Which of 11 crystals that contain oxygen gives a mean nearest-neighbour distance of 1.9981 Å? We accept results within 0.0200 Å. Calculations use MACE-MPA-0 in MACE, one candidate at a time. For all candidates, the mean atomic mass is known in advance:

| candidate | structure | mean atomic mass (u) |
|---|---|---|
| Zr2SiGeO8 | C2 | 34.3 |
| SrGaBO4 | Pnma | 33.2 |
| KYSn2O6 | Amm2 | 46.1 |
| Ag3AsO4 | P-43n | 57.8 |
| Ti2Bi2O7 | Fd-3m | 56.9 |
| Cs2SiSnO4 | P-3m1 | 59.6 |
| ZnTeO4 | P2/c | 42.8 |
| YScTa2O8 | P2 | 52.0 |
| Ir3O8 | Cmmm | 64.1 |
| TaNbO5 | I4mm | 50.6 |
| Sc2CuPbO6 | P-6m2 | 45.7 |

For crystals that contain oxygen, earlier results link mean atomic mass and mean nearest-neighbour distance. A higher mean atomic mass usually means a larger mean nearest-neighbour distance. The choice follows that link.

For Ti2Bi2O7, the first candidate, we get 2.0620 Å. Since the value is too high, we look for a lower mean atomic mass. YScTa2O8 has 52.0 u. It gives 1.9790 Å. This crystal meets the target of 1.9981 Å within the tolerance. We stop here, after two runs.